Which of 8 crystals of two elements has a minimum direct gap of 0.25 eV, to within 0.05 eV? To answer this, candidates are calculated one after another with r2SCAN+rVV10, using VASP 6.6.1. Prior to these calculations, the crystal structures had been relaxed with HSE06+D3. The search can draw on the mean atomic mass, which is known for each candidate and listed below.

| candidate | structure | mean atomic mass (u) |
|---|---|---|
| Sb2S3 | Pnma | 67.94 |
| Sb2Te3 | R-3m | 125.26 |
| SiS2 | P2_1/c | 30.74 |
| HgO | Pnma | 108.29 |
| H3C5 | P2_1/c | 7.88 |
| WSe2 | P6_3/mmc | 113.93 |
| Te2C | Pnma | 89.07 |
| SnS2 | P2_1/c | 60.94 |

Among crystals of two elements, earlier results indicate that a higher mean atomic mass mostly goes with a smaller minimum direct gap. The selection of candidates is guided accordingly.

The search started from SnS2, for which the calculated minimum direct gap is 2.37 eV.

The result lies above the target. Accordingly, Sb2Te3 was selected, whose mean atomic mass of 125.26 u is higher. Its calculation yielded 0.23 eV.

The result matches the target of 0.25 eV, so this is the crystal that was looked for.